This entry searches 9 crystals of space group I-4m2 for a maximum zone-centre phonon frequency without LO shift of 404 cm⁻¹ within 10 cm⁻¹, calculating one candidate at a time by PBEsol in the unnamed plane-wave code.

I list the candidates with their mean atomic mass, which is known in advance.

| candidate | mean atomic mass (u) |
|---|---|
| Zn3Be2SeS4 | 42.1 |
| Hf2NbMoN4 | 75.2 |
| Zr2TiMoN4 | 47.8 |
| InGe | 93.7 |
| Al2CuAsS2 | 42.8 |
| CaCoNiSn2 | 79.0 |
| BaMgSi3 | 49.2 |
| GaIn2As2N | 77.2 |
| AlCuAu2 | 121.1 |

The choice is guided by a trend seen earlier for crystals of space group I-4m2. Where the mean atomic mass is higher, the maximum zone-centre phonon frequency without LO shift is mostly lower.

Beginning with Hf2NbMoN4, I get 579 cm⁻¹. That is too high, so I turn to a crystal with a higher mean atomic mass: InGe, whose mean atomic mass is 93.7 u. It gives 153 cm⁻¹. On a straight line through the last two results the target lies at a mean atomic mass of about 82.8 u, so I go to CaCoNiSn2, which comes nearest among the rest at 79.0 u. It yields 244 cm⁻¹. The result stays under the target, so the next candidate should have a lower mean atomic mass. For GaIn2As2N, with 77.2 u, I get 406 cm⁻¹. The search is complete after four runs, since this is the crystal sought.